## Finding a crystal with a given density among crystals that contain silicon

Which of 8 crystals that contain silicon has a density of 5.08 g/cm³, within 0.20 g/cm³? We calculate the density one candidate at a time with SevenNet-l3i5 in SevenNet 0.13.0. Below, every candidate appears with its known mean atomic mass.

| candidate | mean atomic mass (u) |
|---|---|
| La2MnCoSiGe (Pmm2) | 82 |
| KSiB12 (P4/mmm) | 14 |
| ZrHfSi4 (F222) | 64 |
| CoPtRu2Si8 (R3m) | 57 |
| SiSn3O8 (P3m1) | 43 |
| Si2Ge3 (R3m) | 55 |
| NbCoSi (half-Heusler) | 60 |
| TaWSi3Ge (Amm2) | 87 |

Earlier results for crystals that contain silicon show that those with a higher mean atomic mass mostly have a higher density. This guides the choice of candidates.

For SiSn3O8, the first candidate, the result is 2.73 g/cm³. The value lies below the target. Next is ZrHfSi4, whose mean atomic mass of 64 u is higher, and it gives 6.45 g/cm³. Above target, so we choose a lower mean atomic mass. CoPtRu2Si8 (57 u) gives 6.44 g/cm³. With the result too high, we turn to Si2Ge3, which has a lower mean atomic mass (55 u). Result: 4.09 g/cm³. The search ends without a match. Going by the results so far and the rule that guided the search, the wanted crystal should have a mean atomic mass between 55 u and 57 u, but none of the untried candidates falls in that range. The closest result came from Si2Ge3, at 4.09 g/cm³.